For TiN (rock salt), we seek the biaxial strain in the (001) plane that yields a mean nearest-neighbour distance of 2.0943 Å to within 0.0020 Å, by means of MEAM calculations in LAMMPS. The search is restricted to the discrete settings 0, +1.2, +2.4 and +3.6 %.

The search begins at 0 %, where the value is 2.1260 Å. With the extreme setting yielding an excessive value in the first run, the remaining candidates all lie on a single side. The subsequent calculation at +1.2 % returns 2.1146 Å. A straight line through the last two runs reaches the target at approximately +3.3 %. The nearest available setting, +3.6 %, gives 2.0938 Å. This value meets the target within the tolerance, and no further calculations are required.